Here the question is at what pressure the density of Sr2AlBiO6 (Fm-3m) comes to 6.96 g/cm³ within 0.02 g/cm³, and it is answered by r2SCAN calculations run in GPAW 26.7.0. Runs are restricted to 0, 3, 6 and 9 GPa.

The search begins at 0 GPa, where the result is 6.71 g/cm³.

The value obtained so far is too low. Since pressure raises the density, the next run uses 3 GPa, which gives 6.84 g/cm³.

Joining the last two runs by a straight line gives an estimate of about 5.8 GPa, and the closest setting that can be used, 6 GPa, gives 6.95 g/cm³.

The result meets the target of 6.96 g/cm³ within the tolerance, which ends the search.

Listed in the following table, in the order in which they were carried out, are all runs described above.

```
pressure (GPa),density (g/cm³)
0,6.71
3,6.84
6,6.95
```